For Si (diamond), the thickness of a hydrogen-capped film with (111) faces is to be found at which the minimum direct gap equals 1.70 eV within 0.01 eV. Runs are made with LDA in CP2K 2026.2. Calculations are available only at the settings 9.4, 12.6, 15.7 and 18.8 Å.

At 18.8 Å, a value of 1.66 eV is obtained. The first run was made at an extreme of the available settings, and the value obtained was too low. Only the settings on one side therefore remain, and 12.6 Å is taken next. It gives 1.76 eV. As the target is enclosed by the runs at 12.6 Å and 18.8 Å, the intermediate setting 15.7 Å is chosen. It gives 1.70 eV. The target of 1.70 eV is thus reached within the tolerance, and the search ends here.